Search among crystals of space group I-4 for a target band gap

Objective: a band gap of 2.3 eV ± 0.1 eV among 11 crystals of space group I-4. Method: r2SCAN in GPAW, one candidate per run. Structures used here come from an earlier relaxation with PBEsol. The known mean atomic mass of each candidate is listed below.

| candidate | mean atomic mass (u) |
|---|---|
| BPSe4 | 59.61 |
| GaInNiTe4 | 107.66 |
| Cd4HgTe5 | 128.82 |
| Li2GaInTe4 | 88.60 |
| Cd2GeSnP4 | 67.51 |
| Cd4HgSe5 | 104.51 |
| In4SbAs2P | 95.23 |
| Cd4HgS5 | 81.05 |
| Li2LuYF8 | 35.81 |
| AlGaIn2Sb4 | 101.67 |
| ZnAl2Se4 | 62.18 |

Earlier results for crystals of space group I-4 show that those with a higher mean atomic mass mostly have a smaller band gap. This guides the choice of candidates.

Run 1: Cd2GeSnP4, 1.1 eV. Too low. Moving to a lower mean atomic mass, BPSe4 (59.61 u) is calculated and yields 1.3 eV. The result is too low. Li2LuYF8, with a lower mean atomic mass (35.81 u), follows and gives 8.1 eV. Result of three runs: the target of 2.3 eV was not reached. According to the data collected and the rule used to choose candidates, the wanted crystal should have its mean atomic mass between 35.81 u and 59.61 u. No untried candidate lies in that interval. The nearest value was 1.3 eV, for BPSe4.